### A target maximum zone-centre phonon frequency without LO shift sought within crystals of three elements

This entry records the search for a crystal, among 12 crystals of three elements, with a maximum zone-centre phonon frequency without LO shift of 630 cm⁻¹, within 20 cm⁻¹. The maximum zone-centre phonon frequency without LO shift is calculated with PBEsol in VASP, one candidate at a time.

The following table lists the volume per atom of the candidates, taken from previous calculations.

| candidate | structure | volume per atom (Å³) |
|---|---|---|
| NiAuSi4 | P4/mmm | 15.34 |
| CdHg4Te5 | I-4m2 | 34.56 |
| Cs5Br2Cl3 | Cmmm | 35.65 |
| In2CoCu | P4/mmm | 15.47 |
| HfTi2C3 | Immm | 10.73 |
| Al2PN | P3m1 | 14.94 |
| MgCd4Se5 | I-4m2 | 27.80 |
| LiYTe2 | R-3m | 27.49 |
| TaVSi | P3m1 | 15.46 |
| TiAl2Mo | Pmmm | 15.24 |
| K2BrCl | C2/m | 32.81 |
| NbSiAs | P4/nmm | 15.85 |

Among crystals of three elements, earlier results indicate that a larger volume per atom mostly goes with a lower maximum zone-centre phonon frequency without LO shift. The choice of candidates follows this trend.

1. The initial calculation, for CdHg4Te5, returns 145 cm⁻¹.
2. This lies below the target. With its smaller volume per atom of 10.73 Å³, HfTi2C3 is calculated next and gives 683 cm⁻¹.
3. A straight line through the last two results puts the target at a volume per atom of about 13.08 Å³. Among the remaining candidates, Al2PN comes nearest, with 14.94 Å³, and it gives 642 cm⁻¹.

This is close enough to the target of 630 cm⁻¹, and the search concludes with this crystal after three runs.